For 13 crystals that contain antimony, the longitudinal speed of sound is not yet known. The crystal that reaches 4.0 km/s, within 0.1 km/s, is located by calculating the candidates successively with PET-OMAD-S in UPET.

The mean nearest-neighbour distance of each candidate, known from earlier calculations, is listed in the table below.

| candidate | structure | mean nearest-neighbour distance (Å) |
|---|---|---|
| Cs2AgSbI6 | P4/mmm | 3.1501 |
| Nb3Sb | Pm-3n | 2.6969 |
| NaMgSb | P4/nmm | 2.9760 |
| InB2SbP2 | P3m1 | 2.1463 |
| Ca2AlSb | Amm2 | 2.9855 |
| LuY3Ni4Sb4 | P-43m | 2.6992 |
| Li2YSbTe4 | P2/m | 2.9958 |
| Al6SbAsP4 | C222 | 2.4095 |
| AlIn2SbAs2 | I-4m2 | 2.5972 |
| InSbTe2 | R-3m | 3.1092 |
| Ba2SbCl | R-3m | 3.3739 |
| InAlSb2 | I-42d | 2.7055 |
| K2Ca2SbAs | P4mm | 3.1287 |

Among crystals that contain antimony, a larger mean nearest-neighbour distance has generally gone together with a lower longitudinal speed of sound in earlier results, and the search makes use of this.

Al6SbAsP4 is calculated first and gives 6.4 km/s. Since the value is too high, InSbTe2 is calculated next, its mean nearest-neighbour distance (3.1092 Å) being larger. The result is 2.9 km/s. On a linear estimate from the two most recent results, the target corresponds to a mean nearest-neighbour distance near 2.8893 Å. The closest remaining candidate is NaMgSb, at 2.9760 Å. Its result is 3.7 km/s. A smaller mean nearest-neighbour distance is called for, as the last value was too low. For InAlSb2, with a mean nearest-neighbour distance of 2.7055 Å, the calculation gives 3.9 km/s. The search thus ends with this crystal, whose value matches the target of 4.0 km/s within the tolerance.